The heat capacity at 300 K of crystals of space group P-4m2 and the search for a wanted value

We seek, among 8 crystals of space group P-4m2, a crystal with a heat capacity at 300 K of 24.34 J/(K·mol of atoms) to within 0.20 J/(K·mol of atoms). Each candidate is calculated in turn with PET-OMAD-S, using UPET 0.3.1. For guidance we have the mean atomic mass of each candidate, which is known in advance and given in the following table.

```
candidate  mean atomic mass (u)
AlBAs2                    46.91
InB3P4                    33.89
Al2PN                     24.74
InBAs2                    68.87
GaBAs2                    57.59
B2AsN                     27.64
YScPt2Sb2                127.92
Si3Sn                     50.74
```

In earlier results for crystals of space group P-4m2, the mean atomic mass and the heat capacity at 300 K have mostly risen together, so that a higher mean atomic mass points to a higher heat capacity at 300 K. This serves as a guide for the search.

A first calculation, for InB3P4, gives 17.66 J/(K·mol of atoms). This is too low, so a crystal with a higher mean atomic mass comes next: YScPt2Sb2, whose mean atomic mass is 127.92 u. It gives 24.28 J/(K·mol of atoms). With this value inside the tolerance, the crystal in question has been found.